This page records a search among 11 crystals of space group R3 for a degree of spin polarisation near the Fermi level of 101.8 % (tolerance 3.0 %). Each candidate was calculated individually with PBEsol as implemented in Quantum ESPRESSO 7.5. The following table lists the volume per atom of each candidate, taken from earlier calculations.

| candidate | volume per atom (Å³) |
|---|---|
| Co3Ni3Pd | 11.06 |
| VIn3O6 | 11.93 |
| GaCo4Ge3 | 11.89 |
| ScTiAl2O6 | 9.65 |
| Cr2AlCuTe6 | 23.62 |
| InCo4Ge3 | 12.74 |
| V2AlGaO6 | 9.51 |
| Cr3FeSi4 | 11.54 |
| AlCo4Ge3 | 11.80 |
| ZnCo4Ge3 | 11.86 |
| TiV2RuO6 | 9.90 |

For crystals of space group R3, earlier results indicate that the degree of spin polarisation near the Fermi level is mostly lower where the volume per atom is larger. The choice of candidates follows this tendency. The first candidate is Cr2AlCuTe6, whose degree of spin polarisation near the Fermi level comes out as 27.0 %. To raise the result, a candidate with a smaller volume per atom is needed. VIn3O6, at 11.93 Å³, gives 96.0 %. Linear estimate from the last two points: target at a volume per atom of about 10.95 Å³. Closest remaining candidate: Co3Ni3Pd, at 11.06 Å³. Result: 72.4 %. Against the rule of thumb, Co3Ni3Pd takes the result further from the target. This indicates that the volume per atom does not account for everything, and the search is continued. The next candidate is V2AlGaO6, selected for its smaller volume per atom of 9.51 Å³, since the previous value was too low. Its result is 99.9 %. The search ends with V2AlGaO6, whose value of 99.9 % meets the target. In total, four runs were needed.